## A wanted shear modulus among crystals of space group Amm2

Question: which of 11 crystals of space group Amm2 reaches a shear modulus of 25.7 GPa, within 0.9 GPa? I answer it one calculation at a time, with PBE in VASP.

I start from the mean nearest-neighbour distances calculated earlier for each candidate.

```
candidate    mean nearest-neighbour distance (Å)
In4SbP3                                    2.617
Al3GaSbAs2P                                2.465
Sc2TaNbN4O2                                1.957
MgCd2HgSe4                                 2.648
YbScSi2                                    2.655
CdHg3SeS3                                  2.599
MgCd2HgS4                                  2.524
In4SbAsP2                                  2.641
MgCd2HgTe4                                 2.847
Na4Ag2SbAs                                 2.867
Al3GaSb3P                                  2.545
```

Among crystals of space group Amm2, a larger mean nearest-neighbour distance has mostly gone with a lower shear modulus in earlier results. This guides my choice.

I begin with MgCd2HgSe4 and get a shear modulus of 14.8 GPa.

Too low a result was obtained, and the next candidate, Al3GaSbAs2P, was picked for its smaller mean nearest-neighbour distance of 2.465 Å. Its result is 38.2 GPa.

A linear estimate gives a mean nearest-neighbour distance of about 2.563 Å. Among the remaining candidates, Al3GaSb3P is closest with 2.545 Å. It gives 32.4 GPa.

A straight line through the last two results puts the target at a mean nearest-neighbour distance of about 2.637 Å. Of those left, In4SbAsP2 comes nearest, at 2.641 Å. It gives 25.1 GPa.

That matches 25.7 GPa, so the search ends here.